## Choice of share of Co replaced by Ni for a target bulk modulus in Co3RhRu (Cm)

The question is which share of Co replaced by Ni gives Co3RhRu (Cm) a bulk modulus of 225.7 GPa, allowing a deviation of 6.0 GPa. I answer it with UPET, at the PET-OMat-S level. I can only run calculations at the following settings: 0, 33.3, 66.7 and 100 %.

I start at 0 % and obtain 109.2 GPa. The first run used a setting at one end of the available range, and its result was too low. Only the settings on one side of it are left, so I run 66.7 % next. It gives 198.3 GPa. On a straight line through the last two runs the target lies at about 87 %, so I go to 100 %, the nearest setting on offer. It gives 224.0 GPa. With this value inside the tolerance, the search is complete after three runs.